## Screening films that contain gallium for a given electron affinity

Target: electron affinity = 4.231 eV ± 0.100 eV. Candidates: 11 films that contain gallium. Method: PBEsol in VASP, one candidate per run. The band gap of each candidate is known from earlier calculations and is listed below.

| candidate | crystal structure | film | band gap (eV) |
|---|---|---|---|
| Y2AlGaN4(010) | Cm | 3.5 Å | 1.77 |
| Al3Ga5In2N10(11-20) | – | 8 Å, In at the surface | 1.41 |
| Sc3Ga2N5(001) | C2/m | 14.8 Å | 1.03 |
| Ga4InSbAs4(11-20) | R3m | 4.1 Å | 1.37 |
| Al3Ga2Sb5(100) | C2 | 14.6 Å | 0.38 |
| Ga3AsP2(100) | Cmc2_1 | 11.6 Å | 1.31 |
| GaCl2(001) | Pnna | 9.5 Å | 3.73 |
| NbGaO4(010) | Cmmm | 6.7 Å | 2.90 |
| Ga3As2P(010) | Imm2 | 5.9 Å | 0.25 |
| AlGa2As3(010) | Imm2 | 6.0 Å | 0.19 |
| YGa2InN4(010) | – | 12 Å, Y at the surface | 0.72 |

Earlier results for films that contain gallium show that those with a larger band gap mostly have a smaller electron affinity. This guides the choice of the next candidate.

AlGa2As3(010) is calculated first. Its electron affinity is 5.047 eV. The result exceeds the target. The next candidate has a larger band gap: Ga3AsP2(100) (1.31 eV), giving 3.961 eV. From a straight line through the two latest results, the band gap sought is about 1.03 eV, so Sc3Ga2N5(001), whose band gap of 1.03 eV is nearest among those remaining, is calculated next. It gives 4.243 eV. This crystal is the one sought, and the search ends after three runs.